**A search over strain along [0001] under uniaxial stress for the wanted uniaxial stress of B2SbAs (R3m)**

Take B2SbAs (R3m). We change its strain along [0001] under uniaxial stress until the uniaxial stress is −5.26 GPa, within 0.50 GPa. The calculations are optB88-vdW, done in VASP. Nothing between the listed points is computed. The available settings are -2, -1, +1 and +2 %.

Start with −1 %. The value comes out at −2.65 GPa. The value came out too high. What we know is that more stretching needs more tensile stress. So −2 % is the sensible next step. It gives −5.40 GPa. That result falls inside the tolerance. The search ends here, with two runs in total.